The aim is to find the biaxial strain in the (0001) plane that gives Zn2TeS (P3m1) a volume per atom of 24.28 Å³, within 0.07 Å³. This is worked out with a series of calculations using PBEsol in VASP 6.6.1. Results can be obtained for 0, +1, +2 and +3 % and nothing in between.

At 0 %, the first calculation comes out at 23.46 Å³.

The value so far is too low. Since stretching a crystal usually gives it more volume, the next setting to try is +2 %, which gives 24.14 Å³.

That step went the right way but not far enough, so the next run is at +3 %, further on. It gives 24.48 Å³.

The search ends without a match. Settings +2 % and +3 % sit next to each other and bracket the target of 24.28 Å³, but both results miss it by more than the tolerance. Of the two, +2 % comes closer, with 24.14 Å³. Drawing a straight line between them puts the target at roughly +2.4 %.